We want the share of Ga replaced by Al that brings the density of ScTaGa2Si2 (C2) to 5.65 g/cm³, with a tolerance of 0.07 g/cm³. To find it, we run calculations with PBE in GPAW at several settings. Only the settings 0, 25, 50, 75 and 100 % are open to us, so we work with these.

Our first try is at 25 %, and it comes out at 6.66 g/cm³. Too high so far. To see which way the value moves, we make a second run at 0 %, which gives 7.01 g/cm³. From the last two results, a straight line suggests about 97 %. So we try 100 %, the nearest available setting. The result is 5.61 g/cm³. This is within the tolerance, so the search ends here.